### Adjusting share of Sn replaced by Si to reach a set entropy at 298 K in Sn (diamond)

Runs with PET-OMAD-S in UPET were made to find the share of Sn replaced by Si at which Sn (diamond) had an entropy at 298 K of 23.25 J/(K·mol of atoms), within 1.00 J/(K·mol of atoms). The set of settings at which runs could be made was restricted to 0, 37.5, 50, 87.5 and 100 %.

At 0 %, the first run gave 45.24 J/(K·mol of atoms).

A value that was too high came from the first run, which had used the setting at the end of the range. The search therefore continued with 50 % on the only side left, and this run gave 31.96 J/(K·mol of atoms).

A straight line through the last two runs reached the target at about 83 %. The nearest setting available was 87.5 %, which gave 23.34 J/(K·mol of atoms).

The tolerance was met at this point, and the search ended.